# Candidates among crystals of space group P3 that contain oxygen for a chosen band gap

The aim is to find which of 9 crystals of space group P3 that contain oxygen has a band gap of 3.67 eV, to within 0.08 eV. The band gap is calculated for one candidate at a time with PBE in Quantum ESPRESSO.

Earlier calculations give the following formation energy for the candidates:

```
candidate  formation energy (eV/atom)
SiGe2SnO8                      −1.747
K4VSbO6                        −1.695
LiMoP2O8                       −2.049
K4TaSbO6                       −1.853
Si3SnO8                        −2.400
LiAgI2O6                       −0.591
Si2GeSnO8                      −2.057
TiSi3O8                        −2.842
K4NbSbO6                       −1.817
```

For crystals of space group P3 that contain oxygen, previous results suggest that the band gap is mostly smaller when the formation energy is higher, and the candidates are chosen with this in mind.

First, Si2GeSnO8 is calculated: 2.80 eV.

This is too low, so a crystal with a lower formation energy is tried next: Si3SnO8, whose formation energy is −2.400 eV/atom. It gives 3.34 eV.

A straight line through the last two results puts the target at a formation energy of about −2.610 eV/atom. Of the candidates left, TiSi3O8 comes nearest (−2.842 eV/atom), and it gives 4.23 eV.

Search closed after three runs. On the evidence gathered, the wanted formation energy should lie between −2.842 eV/atom and −2.400 eV/atom. None of the candidates not yet calculated falls in that window. Of those calculated, Si3SnO8 came nearest, at 3.34 eV.